For Ga4TeSeS2 (single layer), the minimum direct gap should reach 1.52 eV, give or take 0.01 eV. The setting varied is the strain along a shortest lattice vector under uniaxial stress, and each run uses PBEsol in VASP. Runs are available only at the following settings: -1.5, -0.75, 0, +0.75 and +1.5 %.

The search starts at −0.75 %, which gives 1.45 eV.

That is too low. One run does not show which way to go, so a second run follows at −1.5 %. It gives 1.42 eV.

A linear estimate from the last two runs points to about +1.00 %. The run is made at +0.75 %, the nearest available setting, and yields 1.50 eV.

The last two runs, joined by a straight line, give an estimate of about +1.31 %. The next run therefore goes to +1.5 %, the nearest available setting, giving 1.52 eV.

That is within the tolerance of the target, so the search ends after four runs in total.

The table below lists all of these runs in the order in which they were made.

```json
[
  {"strain (%)": -0.75, "minimum direct gap (eV)": 1.45},
  {"strain (%)": -1.5, "minimum direct gap (eV)": 1.42},
  {"strain (%)": 0.75, "minimum direct gap (eV)": 1.50},
  {"strain (%)": 1.5, "minimum direct gap (eV)": 1.52}
]
```